The question is which uniaxial strain along x gives MoTe2 (P6_3/mmc) a shortest interatomic distance of 2.713 Å, to within 0.001 Å. I answered it with PBE+D3(BJ) calculations in the unnamed code. Runs are only available at -2.4, -1.8, -1.2, -0.6 and 0 %.

Starting at 0 %: 2.716 Å.
The value is too high, and since stretching a crystal usually moves its atoms apart, the next run uses -1.2 %. It gives 2.710 Å.
A linear estimate from the last two runs points to about -0.60 %, so I ran the nearest setting, -0.6 %: 2.713 Å.
Close enough to 2.713 Å, so that ends the search after three runs.